### Selecting from crystals that contain cadmium by formation energy

Our target is a formation energy of -1.7025 eV/atom, with a tolerance of 0.0600 eV/atom, somewhere among 14 crystals that contain cadmium. We calculate the candidates one by one with r2SCAN in VASP 6.6.1. For each candidate, the mean nearest-neighbour distance is already available from earlier calculations. The values are as follows.

| candidate | structure | mean nearest-neighbour distance (Å) |
|---|---|---|
| Mg4CdSe2S3 | R3m | 2.4866 |
| Zn3CdSe3S | R3m | 2.4211 |
| Ga2CdSiAs4 | I-42m | 2.4219 |
| LuCdCuAs2 | P3m1 | 2.6007 |
| Cd7Pb | P4/mmm | 3.1283 |
| BeCd3SeS3 | R3m | 2.3131 |
| MgCdS2 | P4/mmm | 2.6740 |
| CdCu2SnS4 | I-42m | 2.3567 |
| Li3MgCd4 | P-4m2 | 2.8808 |
| Mg5Cd2Se7 | Immm | 2.7490 |
| CdHgAs4 | F222 | 2.5361 |
| MgZn6CdO8 | Pm | 1.9835 |
| MgCd3O4 | Cmmm | 2.2496 |
| Mg3Zn2CdS6 | Pm | 2.3949 |

The search is guided by a trend seen in earlier results for crystals that contain cadmium. Those with a larger mean nearest-neighbour distance mostly also have a higher formation energy.

For the first candidate, Mg5Cd2Se7, the calculation gives -1.2133 eV/atom.

The target lies below this result, so the search continues with Mg4CdSe2S3, which has a smaller mean nearest-neighbour distance of 2.4866 Å. It yields -1.4023 eV/atom.

A linear estimate based on the last two results points to a mean nearest-neighbour distance of about 2.0698 Å. The nearest candidate still available is MgZn6CdO8, with 1.9835 Å. It gives -1.7428 eV/atom.

With -1.7428 eV/atom, MgZn6CdO8 meets the target. In total we needed three runs.